## Search for a target mean nearest-neighbour distance among crystals of space group P6/mmm that contain iron

Among 8 crystals of space group P6/mmm that contain iron, the one with a mean nearest-neighbour distance of 2.4115 Å, within 0.0100 Å, is sought. Candidates are calculated one after another with PBEsol, using GPAW 26.7.0.

The table below lists each candidate together with its mean atomic mass, which is already known.

| candidate | mean atomic mass (u) |
|---|---|
| FePb | 131.5 |
| ZrFe6Si6 | 45.8 |
| ZrFe6Ge6 | 66.3 |
| FeSi | 42.0 |
| FeB2 | 25.8 |
| FeNiGe2 | 64.9 |
| HfFe6Ge6 | 73.0 |
| FeSn | 87.3 |

Previous results for crystals of space group P6/mmm that contain iron show mean atomic mass and mean nearest-neighbour distance rising together in most cases, those with a higher mean atomic mass having a larger mean nearest-neighbour distance. This was used to direct the search.

The first calculation, for HfFe6Ge6, yields a mean nearest-neighbour distance of 2.4786 Å. This result is too high, so a crystal with a lower mean atomic mass is taken next: FeNiGe2, with 64.9 u. It gives 2.4381 Å. Since the result is too high, ZrFe6Si6 is chosen next for its lower mean atomic mass of 45.8 u. Its calculated value is 2.4011 Å. The search ended without a result. On the evidence of the computed values and the rule that guided the selection, the sought crystal would have a mean atomic mass between 45.8 u and 64.9 u, but none of the remaining untried candidates falls within that range. The closest value obtained was that of ZrFe6Si6, at 2.4011 Å.